Task: find the pressure that brings the mean nearest-neighbour distance of Nb2VSi5Ge (I4mm) to 2.616 Å (tolerance 0.003 Å). Method: PET-OMat-S, program: UPET. Runs can be carried out at 0, 3, 6 and 9 GPa and at no other setting.

A first calculation at 0 GPa returns 2.640 Å. With the value too high, the next setting is chosen on the side indicated by physics: pressure usually brings the atoms closer together. This gives 6 GPa, with the result 2.607 Å. The linear estimate from the last two runs is about 4.4 GPa. The next run is at the nearest setting, 3 GPa, and gives 2.623 Å. Between 3 GPa and 6 GPa there is no further setting, and the target 2.616 Å falls between their results. Neither is within the tolerance. The best available setting is 3 GPa, which gives 2.623 Å. Interpolating linearly gives an estimate of about 4.3 GPa.

The complete sequence of runs is given in the following table.

| pressure (GPa) | mean nearest-neighbour distance (Å) |
|---|---|
| 0 | 2.640 |
| 6 | 2.607 |
| 3 | 2.623 |